Which of these 13 crystals of space group Pm-3m that contain molybdenum has a density of 10.94 g/cm³? We accept anything within 0.30 g/cm³ and check candidates one by one with PBE calculations in VASP 6.6.1.

Here is the mean atomic mass of each candidate, known before the search starts.

```
candidate  mean atomic mass (u)
AlMo3H                    63.17
NaMo6                     85.53
WMo4                     113.53
In3Mo3Te                 108.56
Na3CoMo                   44.77
Mo3Si4                    57.17
W3MoB                    131.66
HfMo3Si3                  78.66
CuMoH6                    20.69
Mo3N2                     63.17
Zn3MoAs4                  73.97
Ir2Mo3                   134.46
BeMo3Ge                   73.90
```

Earlier results give a useful rule for crystals of space group Pm-3m that contain molybdenum: where the mean atomic mass is higher, the density is mostly higher as well. We let this guide the choice.

Starting with CuMoH6, the density is 4.02 g/cm³.

With the value below the target, NaMo6 is tried next for its higher mean atomic mass of 85.53 u. The result is 4.39 g/cm³.

This is below the target. The next crystal is Ir2Mo3, whose mean atomic mass of 134.46 u is higher. It gives 11.05 g/cm³.

This is the crystal we were looking for, so the search ends here.